For WMoS4 (single layer), the biaxial strain in its plane is varied until the maximum zone-centre phonon frequency without LO shift equals 441.91 cm⁻¹ within 0.50 cm⁻¹. Each run is a PBE calculation in VASP 6.6.1. Runs are available only at the following settings: -1, -0.5, 0, +0.5 and +1 %.

The first run, at +0.5 %, gives 444.20 cm⁻¹. Too high. To establish the direction, the next run is at -0.5 %, which gives 449.00 cm⁻¹. The last two runs, joined by a straight line, give an estimate of about +0.98 %. The next run is at +1 %, the nearest setting available, and gives 441.64 cm⁻¹. This satisfies the tolerance, so no further runs are needed. Total: three runs.